### Selecting from films that contain sulfur by electron affinity

Among 10 films that contain sulfur, the search looks for an electron affinity of 4.171 eV, within 0.030 eV. Each candidate is calculated in turn with PBEsol in PySCF 2.15.1.

Earlier calculations give the following band gap for the candidates.

| candidate | crystal structure | film | band gap (eV) |
|---|---|---|---|
| Al2CS(11-20) | R3m | 6.9 Å | 1.05 |
| SnSeS(110) | I4_1md | 7.9 Å | 0.65 |
| In2TeS(110) | Pmn2_1 | 7.8 Å | 0.72 |
| Cd2SeS(11-20) | P3m1 | 10.5 Å | 1.52 |
| Ge2SnSe2S(11-20) | P3m1 | 7.9 Å | 0.80 |
| Sb4Te3S3(010) | Cm | 8.2 Å | 0.85 |
| RbAuS(100) | – | 10 Å, Au at the surface | 1.83 |
| Cd2HgSeS2(11-20) | P3m1 | 4.2 Å | 1.85 |
| InS(001) | Pnnm | 7.9 Å | 1.21 |
| CdHgSeS(11-20) | R3m | 8.5 Å | 1.06 |

The choice is guided by earlier results for films that contain sulfur: where the band gap is larger, the electron affinity is mostly smaller.

Calculated first, Ge2SnSe2S(11-20) has an electron affinity of 3.909 eV.

The result falls short, so the search moves to a smaller band gap: SnSeS(110) (0.65 eV) yields 5.267 eV.

The last two results, on a straight line, call for a band gap near 0.77 eV. In2TeS(110) comes closest with 0.72 eV and gives 4.670 eV.

No match found. The expected band gap runs from 0.72 eV to 0.80 eV, based on the results so far and the search rule. No untried candidate lies in this interval. The nearest result was that of Ge2SnSe2S(11-20), at 3.909 eV.